ZrMoN2 (P-6m2): vary thickness of a film with (11-20) faces until the work function is 3.559 eV (tolerance 0.010 eV). Calculated with PBEsol using Quantum ESPRESSO 7.5. Runs are available only at 4.5, 6, 7.5 and 8.9 Å.

Run 1, at 7.5 Å: 3.767 eV.

To see which way to go from a value that is too high, run at 4.5 Å. It gives 3.553 eV. The result is close enough to 3.559 eV. Search ends.